For VNiSi (half-Heusler), the thickness of a film with (110) faces is sought at which the mean nearest-neighbour distance equals 2.271 Å to within 0.003 Å. The calculations use PBE in VASP. The runs are restricted to the settings 3.9, 5.8, 7.8 and 9.7 Å. Intermediate values cannot be computed.

The search begins at 5.8 Å, with a result of 2.317 Å. Since the result lies above the target and the direction is not yet known, a second run is made at 9.7 Å, giving 2.324 Å. Since the last step went in the wrong direction, 3.9 Å is tried next. The result is 2.272 Å. Since this is within the tolerance, the search is closed, having taken three runs in total.

The following table gives every run described so far, in order of execution.

| thickness (Å) | mean nearest-neighbour distance (Å) |
|---|---|
| 5.8 | 2.317 |
| 9.7 | 2.324 |
| 3.9 | 2.272 |